**Tuning the lattice parameter b of SnGeSiC (Pmm2) through the pressure**

The aim here is to find the pressure at which SnGeSiC (Pmm2) has a lattice parameter b of 3.9580 Å, to within 0.0060 Å, using r2SCAN in GPAW. Runs are only possible at the following settings: 0, 4, 8, 12 and 16 GPa.

A first calculation at 12 GPa yields 3.8597 Å.

It is well established that pressure usually shortens the lattice parameters. With the current value too low, the sensible next choice is 4 GPa, and it yields 3.9160 Å.

From a linear estimate based on the last two runs, the target lies at about -2.0 GPa. Running at 0 GPa, the nearest available setting, yields 3.9553 Å.

That meets the target: at 0 GPa, the result is 3.9553 Å, after three runs in total.